The aim here is to find the biaxial strain in the (110) plane that gives ZrHfO4 (P-4m2) a volume per atom of 10.648 Å³ within 0.030 Å³. All calculations were done with PBEsol in VASP 6.6.1. Only -1.6, -0.8, 0, +0.8 and +1.6 % can be used as settings.

A first run at 0 % results in 10.943 Å³. The value so far is too high. Since stretching a crystal usually gives it more volume, I moved to -1.6 %, which gave 10.665 Å³. The value is within the tolerance, so the search was complete after two runs.